FeNiB2 (Amm2): setting the transverse strain by strain along [010] under uniaxial stress

Sought here is the strain along [010] under uniaxial stress that gives FeNiB2 (Amm2) a transverse strain of -0.44 % within 0.08 %. The values come from LDA in VASP 6.6.1. At settings other than -2.4, -1.2, +1.2 and +2.4 %, no runs can be done.

A first calculation at +2.4 % returns -0.80 %. The value so far is too low. Since a crystal that is stretched in one direction usually shrinks across it, the next run moves to +1.2 %, which gives -0.40 %.

This falls within the tolerance, so the search for -0.44 % ends with two runs. Between the runs, an interpolation places exactly -0.44 % at about +1.32 %.